This search concerns Re (hcp): which thickness of a film with (11-20) faces gives a work function of 4.640 eV, within 0.002 eV? Each run is a PBE calculation in VASP. Only the settings 5.5, 6.9, 8.3 and 9.7 Å are available, so the search is limited to these values.

We start at 8.3 Å and get 4.427 eV. This falls short of the target. A second run at 5.5 Å shows how the value responds, giving 4.641 eV. The result matches the target within the tolerance, so we stop here.